The target is a minimum direct gap of 1.15 eV ± 0.02 eV for LiCuS (half-Heusler). The pressure is varied, and each setting is evaluated with PBEsol in VASP 6.6.1. The runs are restricted to the settings 0, 4, 8 and 12 GPa.

The search was started at 0 GPa, where a value of 0.97 eV was obtained.

The first run was made at the extreme end of the available settings, and its result was too low. Only settings on one side therefore remain, and 4 GPa was taken next. It gave 1.15 eV. This lies within the tolerance, and the search was completed.